# Finding a crystal with the wanted minimum direct gap among crystals of two elements

We have 11 crystals of two elements and want the one whose minimum direct gap is 1.46 eV, give or take 0.30 eV. Using mBJ in VASP, we compute the minimum direct gap candidate by candidate. Before these calculations, the crystal structures were relaxed with a different method, PBEsol. For each candidate we already know the mean atomic mass, shown in the table below.

| candidate | structure | mean atomic mass (u) |
|---|---|---|
| BN | zinc blende | 12.41 |
| RuSe2 | Pnnm | 86.34 |
| MgO | P4_2/mnm | 20.15 |
| Ta2O5 | Pmm2 | 63.13 |
| BeO | wurtzite | 12.51 |
| CaF2 | fluorite | 26.02 |
| Ta2O5 | C2/c | 63.13 |
| Ta2O5 | I4/mmm | 63.13 |
| Si3N4 | Fd-3m | 20.04 |
| SiO2 | P3_121 | 20.03 |
| Lu2O3 | R-3c | 79.59 |

Earlier results give a guide for crystals of two elements: when the mean atomic mass is higher, the minimum direct gap is mostly smaller. Starting with Ta2O5 (I4/mmm), we get 3.18 eV. Since the result is above the target, we pick Lu2O3, with a higher mean atomic mass of 79.59 u. Result: 6.17 eV. The rule of thumb fails for Lu2O3, whose result moves away from the target. The mean atomic mass is not everything, so the search goes on. Since the result is above the target, we pick RuSe2, with a higher mean atomic mass of 86.34 u. Result: 1.38 eV. Close enough to 1.46 eV. This crystal is the one we were after.